## Controlling the minimum direct gap of Ga4Se3S (P3m1) by biaxial strain in the (0001) plane

The question is at which biaxial strain in the (0001) plane the minimum direct gap of Ga4Se3S (P3m1) reaches 0.71 eV, within 0.04 eV. Calculations with PBE+D3(BJ) in GPAW 26.7.0 answer it. Calculations are available only at -2, -1, 0, +1 and +2 %, so the answer must be chosen from these settings.

The first run, at 0 %, gives 0.91 eV.

The value is too high so far, and the direction of change is not yet known, so +1 % is tried next. The result is 0.70 eV. This agrees with the target of 0.71 eV within the tolerance, so the search ends after two runs.